Calculations with AM05 in VASP are used to find the pressure at which VCoSe4 (Cmmm) has a change in volume per atom of −2.2 %. A deviation of up to 0.3 % is accepted. Only 2.5, 5, 7.5 and 10 GPa are possible as settings for the runs.

The first run, at 5 GPa, gives −4.4 %. Too low so far. To learn the direction, a second run is made at 2.5 GPa, giving −2.3 %. That lies within the tolerance around the target of −2.2 %. The search stops here.